We have 14 crystals with the rock-salt structure. We want one with a band gap of 6.8 eV, give or take 0.3 eV. Each candidate is calculated in turn, using LAK in VASP 6.6.1.

From earlier calculations, we have the following values of formation energy.

```
candidate  formation energy (eV/atom)
GaN                            -0.171
CaTe                           -1.742
ZrN                            -1.831
RbBr                           -2.130
LiCl                           -2.147
PtSb                           -0.297
CdTe                           -0.376
SrSe                           -2.307
RbI                            -1.857
LaN                            -1.540
GeTe                            0.114
KF                             -3.031
InN                             0.036
YSe                            -1.836
```

Here a rule from crystals with the rock-salt structure helps. As the formation energy goes up, the band gap mostly goes down in these crystals. We choose accordingly.

Candidate one is LaN, with a result of 0.5 eV.

With the result below the target, the search moved to KF, whose formation energy is lower at -3.031 eV/atom, and obtained 6.7 eV.

Target met. The result for KF is 6.7 eV. The search took two runs in all.